Using share of Sb replaced by As to steer AlGa2InSb4 (Cm) toward a chosen volume per atom

This search concerns AlGa2InSb4 (Cm): which share of Sb replaced by As gives a volume per atom of 27.129 Å³, within 0.300 Å³? Each run is a PET-OMAD-S calculation in UPET. We can only run the calculations at 0, 25, 50, 75 and 100 %.

Run one is at 75 %. It gives 25.490 Å³. This falls short of the target. A second run at 25 % shows how the value responds, giving 28.636 Å³. The linear estimate from the last two runs puts the target near 49 %. We run at 50 %, the closest setting available, and get 27.045 Å³. The result matches the target within the tolerance, so we stop here.